Adjustment of shear strain between [001] and [100] to set the mean nearest-neighbour distance of Ba3Se2S (Immm)

Sought: the shear strain between [001] and [100] that gives Ba3Se2S (Immm) a mean nearest-neighbour distance of 3.150 Å ± 0.003 Å. Method: PET-OMAD-S. Program: UPET. Calculations are available only at 0, +1.5, +3 and +4.5 %.

Starting at 0 %, the value obtained is 3.218 Å.

Run 1 was placed at a boundary setting and returned a value above the target. All remaining candidates lie on one side of it. The next run, at +1.5 %, returned 3.198 Å.

A straight line through the last two runs reaches the target at about +5.1 %. The nearest available setting is +4.5 %, which gives 3.150 Å.

The deviation from the target 3.150 Å is within the tolerance, so the search stops here.